### Steering the density of MgZnO2 (Cm) with the biaxial strain in the (001) plane

This search looks for the biaxial strain in the (001) plane that gives MgZnO2 (Cm) a density of 4.39 g/cm³, within 0.01 g/cm³. Each run is a calculation with PBEsol in VASP. Runs were possible at a fixed set of values, namely -3, -1.5, 0, +1.5 and +3 %.

At +1.5 %, the first calculation yields 4.21 g/cm³.
The value stands too low at this point. Because stretching a crystal usually lowers its density, the right move is clear. The search goes to −1.5 %. There it finds 4.32 g/cm³.
The last two runs define a straight line. It hits the target at roughly −3.4 %. At −3 %, the nearest setting, the value is 4.39 g/cm³.
The value falls within the tolerance. With three runs, the search is complete.